For ZrHf3O8 (P1), we look for the biaxial strain in the (001) plane giving a minimum direct gap of 4.311 eV, accepting results within 0.004 eV. The calculations use PBEsol in VASP. Calculations can be carried out only at 0, +0.5, +1 and +1.5 %, so any answer is restricted to these settings.

A first calculation at 0 % returns 4.322 eV. The first run used a setting at the end of the available range, and its result was too high. Only settings on one side therefore remain, and the next to try is +1 %, which gives 4.289 eV. The last two runs, joined by a straight line, point to about +0.33 %. Running at the nearest available setting, +0.5 %, gives 4.311 eV. This lies within the tolerance, so the search ends.

For reference, the runs are tabulated below in the sequence in which they were made.

| strain (%) | minimum direct gap (eV) |
|---|---|
| 0 | 4.322 |
| 1 | 4.289 |
| 0.5 | 4.311 |